This entry determines the share of Hf replaced by Zr at which the work function of HfTeSe (single layer) reaches 4.82 eV, within 0.01 eV, using PBE calculations in VASP. Runs exist for 25, 50, 75 and 100 % only.

At 25 %, the starting point, the result is 4.79 eV.

Too low a value at the very first setting, which lies at one end of the range, leaves settings on one side only. Of these, 50 % is tried next and gives 4.82 eV. With that, the result lies within the tolerance, and the search stops after two runs.